At what biaxial strain in the (10-10) plane does the in-plane stress of Si2GeC (P3m1) reach 2.141 GPa, within 0.500 GPa? Calculations with PET-OMAD-S in UPET were used to find out. Bear in mind that we can only look at -2, -1, +1 and +2 %, since those are the settings for which runs can be done here.

A first calculation at -1 % yields -2.461 GPa.

The value so far is too low. Since more stretching needs more tensile stress, the next setting to try is +1 %, which gives 2.301 GPa.

The search is finished: the result lies within the tolerance, reached in two runs.

By interpolation between the runs, the value would equal 2.141 GPa at roughly +0.93 %.